## A crystal among crystals that contain boron with the target formation energy

I went looking among 10 crystals that contain boron for one with a formation energy of -1.1724 eV/atom (tolerance 0.0400 eV/atom), running UPET with PET-MAD-S 1.6+D3(BJ) on one candidate after another. Earlier calculations give the mean nearest-neighbour distance for each candidate, as follows:

| candidate | structure | mean nearest-neighbour distance (Å) |
|---|---|---|
| AlIn2BP4 | Cm | 2.22 |
| GaB3N4 | Imm2 | 1.50 |
| AlB7N8 | Imm2 | 1.47 |
| Al2B3P5 | Cm | 2.04 |
| AlB3N4 | Imm2 | 1.50 |
| InB3N4 | Imm2 | 1.52 |
| B4Sb3N | Pmm2 | 1.92 |
| AlB7N8 | Cmm2 | 1.47 |
| Al2BAsN4 | Cm | 1.76 |
| GaB2AsN2 | Cm | 1.71 |

I chose with one rule in mind: for crystals that contain boron, earlier results show the mean nearest-neighbour distance and the formation energy mostly rise together, so a larger mean nearest-neighbour distance points to a higher formation energy.

The first crystal I calculated was Al2BAsN4, which gave -0.6720 eV/atom.

Too high. Next I took AlB3N4, whose mean nearest-neighbour distance is smaller (1.50 Å), and got -0.9932 eV/atom.

The result exceeded the target, and a candidate with a smaller mean nearest-neighbour distance was chosen, AlB7N8 (Imm2) at 1.47 Å. This gave -1.1507 eV/atom.

So this one fits, and I did not need to look further.